Which of these 12 crystals that contain aluminium has a minimum direct gap of 1.398 eV, to within 0.100 eV? We work through them one at a time with HSE06@PBE in GPAW. The atomic positions and cell shapes used here were obtained earlier with PBE.

The table below lists the mean atomic mass of each candidate, which is already known.

| candidate | mean atomic mass (u) |
|---|---|
| Al2Ga3InP6 (Pm) | 47 |
| CsAlTeSe (Fmmm) | 92 |
| AlGa2In3P6 (P31m) | 58 |
| Al3Ga2InN6 (P3m1) | 35 |
| Al3InSb4 (Pmm2) | 85 |
| AlBPN (P3m1) | 21 |
| AlGaO3 (R-3) | 29 |
| AlIn4P5 (I-4) | 64 |
| GaAlN2 (Pca2_1) | 31 |
| Mg3Al2N4 (C2/c) | 20 |
| Al2InAs3 (Imm2) | 66 |
| YAlGaN3 (Imm2) | 38 |

Earlier results for crystals that contain aluminium show that those with a higher mean atomic mass mostly have a smaller minimum direct gap. We use this to guide the choice among the candidates. We start with Al2Ga3InP6, which gives 2.243 eV. To bring the value down we choose a higher mean atomic mass: AlIn4P5 has 64 u and gives 1.589 eV. The linear estimate says a mean atomic mass of about 69 u. We pick Al2InAs3, whose mean atomic mass of 66 u is the closest available, and obtain 1.568 eV. Above target, so we go to Al3InSb4, whose mean atomic mass is higher at 85 u. Result: 1.392 eV. The result lies within the tolerance, so this crystal is the one we wanted.